For PbTiO3 (P4mm), I searched for the biaxial strain in the (001) plane that brings the strain normal to the plane to −2.06 % ± 0.50 %. All runs used PET-MAD-S 1.6 in UPET. Only the settings -1.6, -0.8, +0.8 and +1.6 % are open to me for calculations.

The first run, at −1.6 %, gave 5.32 %. The last value was too high. Because a crystal that is stretched in a plane usually gets thinner across it, I chose −0.8 % for the next run, and it gave 2.70 %. The linear estimate from the two latest runs is +0.65 %. Taking the nearest setting, +0.8 %, I obtained −2.18 %. The result lies within the tolerance of the target, so no further runs are needed.